### Which of the crystals of space group Pmn2_1 that contain oxygen has the density we need

I went looking among 13 crystals of space group Pmn2_1 that contain oxygen for one with a density of 3.8 g/cm³ (tolerance 0.2 g/cm³), running UPET with PET-OMAD-S on one candidate after another.

I already had the mean atomic mass for all of them:

<table>
<tr><th>candidate</th><th>mean atomic mass (u)</th></tr>
<tr><td>HfSnO4</td><td>60</td></tr>
<tr><td>MgHf2CdO6</td><td>59</td></tr>
<tr><td>MgCdW2O6</td><td>60</td></tr>
<tr><td>HfWO4</td><td>71</td></tr>
<tr><td>InHO2</td><td>37</td></tr>
<tr><td>Li3PO4</td><td>14</td></tr>
<tr><td>ZrGeO4</td><td>38</td></tr>
<tr><td>Li3SbO4</td><td>26</td></tr>
<tr><td>ZrMoO5</td><td>38</td></tr>
<tr><td>WSnO5</td><td>55</td></tr>
<tr><td>GeSnO4</td><td>43</td></tr>
<tr><td>TaNbO5</td><td>51</td></tr>
<tr><td>Li3AsO4</td><td>20</td></tr>
</table>

Among crystals of space group Pmn2_1 that contain oxygen, a higher mean atomic mass has mostly gone with a higher density in earlier results. I let that steer which candidate to try. For MgHf2CdO6, my first calculation, I got 8.4 g/cm³. That was too high. I tried Li3SbO4 next, with a mean atomic mass of 26 u, which is lower, and found 3.8 g/cm³. So this one fits, and I did not need to look further.